Finding one of the crystals that contain magnesium with the wanted Young's modulus

Which of 9 crystals that contain magnesium has a Young's modulus of 223.3 GPa, within 7.0 GPa? To answer this, we calculated the Young's modulus of the candidates one at a time, with MACE-MPA-0 in MACE. The formation energy of each candidate is known from earlier calculations and is listed in the table below.

\begin{tabular}{lrr}
\hline
candidate & structure & formation energy (eV/atom) \\
\hline
Mg2Co3Pd3C2 & P-4m2 & -0.059 \\
La2MgSiO6 & R-3 & -3.300 \\
Mg2ZnCdO4 & P4mm & -1.992 \\
Mg5TeSeS3 & Imm2 & -1.260 \\
MgSnSeC & R3m & 0.278 \\
SrLi2MgAsPO8 & P3 & -2.487 \\
MgZn5TeSe3S2 & Pm & -0.759 \\
MgCdGe2As4 & P222\_1 & -0.183 \\
Mg2Sb3AsO12 & Cmm2 & -1.859 \\
\hline
\end{tabular}

Among crystals that contain magnesium, a higher formation energy has generally gone together with a lower Young's modulus in earlier results, so the search was steered accordingly. We began with Mg2ZnCdO4 and obtained a Young's modulus of 126.6 GPa. This is too low, so we turned next to a crystal with a lower formation energy, namely La2MgSiO6, whose formation energy is -3.300 eV/atom. It gave 225.1 GPa. The search therefore stopped with this crystal as the one being looked for.